The question for Fe7Co5Ni2 (Cmmm) is at which shear strain between [100] and [001] its mean nearest-neighbour distance reaches 2.386 Å, within 0.003 Å. We answer it with PBE calculations in the unnamed code. Keep in mind that the calculations can only be done at 0, +2.25, +4.5 and +6.75 %.

The first run, at +4.5 %, gives 2.414 Å. Too high so far. One run is not enough to know which way to go, so a second one at +6.75 % follows, giving 2.388 Å. That result is within the tolerance, which wraps up the search after two runs.